The aim was to find the pressure at which the volume per atom of ZrTi2TaSi4 (Pmm2) reached 14.8 Å³, within 0.1 Å³. This was done with PET-OMat-S calculations in UPET 0.3.1. The calculations were restricted to the settings 0, 3, 6, 9 and 12 GPa, and no other values were accessible.

The search began at 0 GPa, which gave 16.0 Å³. The result up to this point had been too high. As pressure lowers the volume per atom, 3 GPa lay on the side that should correct this, and it gave 15.7 Å³.

Drawing a straight line through the last two results placed the target near 12.0 GPa. The closest setting available was 12 GPa, and it gave 14.8 Å³. The result lay within the tolerance of the target, so the search for 14.8 Å³ was complete after three runs.